Tuning the in-plane stress of Nb3Ag2TeS6 (Amm2) through the biaxial strain in the (001) plane

I looked for the biaxial strain in the (001) plane at which Nb3Ag2TeS6 (Amm2) has an in-plane stress of 4.8 GPa, within 0.6 GPa. The runs used PET-OMAD-S in UPET 0.3.1. We can only run it at -3, -1.5, +1.5 and +3 %.

I began with a run at -1.5 %. It came out at -3.1 GPa. We are too low at this point. It is known that more stretching needs more tensile stress. That points to +3 %, which gives 4.6 GPa. This lies within the tolerance of the target. The search took two runs.